You want to know what strain along [100] under uniaxial stress brings the band gap of BaSrTi2O6 (I4mm) to 3.674 eV, give or take 0.010 eV. I find out with GLLB-SC in GPAW. These values use structures that I first relax with PBEsol. I can run the calculations at 0, +1.5, +3 and +4.5 % and at no other settings.

My first run is at 0 %. It gives 3.890 eV. The first run was made at an extreme of the available settings, and the value obtained was too high. Only the settings on one side therefore remain, and +1.5 % is taken next. It gives 3.857 eV. That is the right direction, but not yet far enough. At +4.5 %, further on, I get 3.678 eV. That result is close enough to 3.674 eV, and the search ends after three runs.